Dependence of the lattice parameter c of W3MoS8 (Imm2) on pressure, with a search for a set value

At which pressure the lattice parameter c of W3MoS8 (Imm2) reaches 5.4735 Å, within 0.0050 Å, is determined below by a series of r2SCAN+rVV10 calculations in VASP. The available runs are restricted to the settings 0, 2, 4 and 8 GPa.

A first calculation at 0 GPa gives 5.4893 Å. As the current value is too high and pressure usually shortens the lattice parameters, the search moves to 4 GPa. The result there is 5.4374 Å. The last two results, joined by a straight line, reach the target at roughly 1.2 GPa. At 2 GPa, the nearest available setting, the result is 5.4623 Å. No setting meets the tolerance. The target of 5.4735 Å lies between the results for the neighbouring settings 0 GPa and 2 GPa, but neither is close enough. The nearer of the two is 2 GPa, with 5.4623 Å. Linear interpolation between the two results reaches the target at about 1.2 GPa.

For reference, the complete sequence of runs is tabulated below.

\begin{tabular}{lr}
\hline
pressure (GPa) & c (Å) \\
\hline
0 & 5.4893 \\
4 & 5.4374 \\
2 & 5.4623 \\
\hline
\end{tabular}